At which strain along [11-20] under uniaxial stress does the Fermi velocity of TiVN2 (R-3m) reach 4.78 ×10⁵ m/s, within 0.02 ×10⁵ m/s? This is determined by calculations with r2SCAN in VASP 6.6.1. The available settings are limited to -2.4, -1.2, 0, +1.2 and +2.4 %.

The first run is made at +1.2 %. Result: 4.61 ×10⁵ m/s. Below target. To learn the direction, -1.2 % is tried next: 4.79 ×10⁵ m/s. This is within the tolerance, and the search ends.